To find the biaxial strain in the (001) plane at which BaCo2Bi2O (P4/mmm) has a maximum atomic spin moment of 1.35 μB (within 0.01 μB), I ran a series of PBE calculations with Quantum ESPRESSO 7.5. The choice is restricted to -2.25, -1.5, -0.75 and 0 %, since those are the only settings at which runs can be made.

Starting at −2.25 %, the calculation yields 1.32 μB. The first run used the setting at the very end of the range, and its result was too low, so the search continued with the settings on the only side left, beginning with −0.75 %. It gave 1.38 μB. A straight line through the last two runs reaches the target at about −1.50 %. The nearest available setting is −1.5 %, which gives 1.35 μB. This is close enough to the target of 1.35 μB, and the search ends after three runs.